Adjusting the shear modulus of ZrC (rock salt) by share of Zr replaced by Ta

The share of Zr replaced by Ta is varied until the shear modulus of ZrC (rock salt) equals 197 GPa to within 3 GPa. Each run is a calculation with r2SCAN+D3(BJ)-ATM in the unnamed plane-wave code. The set of admissible settings is restricted to 0, 25, 50 and 75 %.

The search begins at 75 %, where the result is 232 GPa. At the extreme setting used first, the computed value is too high. The remaining settings lie on a single side, and 50 % is taken next. It gives 210 GPa. A linear estimate based on the last two results places the target near 35 %. The run is made at the closest available setting, 25 %, and yields 197 GPa. With 197 GPa at 25 %, the target is reached, and no further runs are required.